Among 14 crystals of space group R3, the search looks for one with a Young's modulus of 149.6 GPa (within 6.0 GPa). Each candidate is calculated separately with SevenNet-0 in SevenNet. The following table collects the formation energy of the candidates, as found in earlier calculations.

| candidate | formation energy (eV/atom) |
|---|---|
| LaYSc2O6 | −3.43 |
| Mg2HfSiO6 | −2.92 |
| TiNi8Si6Ge | −0.50 |
| Co3IrSi3Ge | −0.51 |
| Zn2SiSnO6 | −1.78 |
| LaLu2AlO6 | −3.36 |
| TaMnMoP3 | −0.64 |
| ScGa2InS6 | −0.82 |
| Ga5InP6 | −0.38 |
| Co3IrSi4 | −0.61 |
| Fe4Si3Sn | −0.31 |
| TiIn3O6 | −1.92 |
| Ga5InSb6 | −0.13 |
| Na3Ta2AgSb2O12 | −1.98 |

Within crystals of space group R3, previous results show an opposite trend between the two properties: as the formation energy increases, the Young's modulus mostly decreases. The next candidate is chosen with this in mind.

The first candidate is Ga5InSb6, and its Young's modulus comes out as 38.9 GPa. Too low, so the next choice is Na3Ta2AgSb2O12, whose formation energy is lower (−1.98 eV/atom). The result is 194.6 GPa. By a linear estimate from the last two results, the target corresponds to a formation energy near −1.45 eV/atom. The closest remaining candidate is Zn2SiSnO6 (−1.78 eV/atom), which yields 237.8 GPa. Zn2SiSnO6 did not follow the rule of thumb: its result lies further from the target. The formation energy is therefore not all that matters. The search goes on. To bring the result down, the search picks a crystal with a higher formation energy: Fe4Si3Sn (−0.31 eV/atom). It gives 124.3 GPa. Drawing a straight line through the last two points gives a formation energy of roughly −0.64 eV/atom for the target, and the nearest remaining candidate, TaMnMoP3 (−0.64 eV/atom), yields 147.9 GPa. This crystal fits the search, and no further candidates are needed.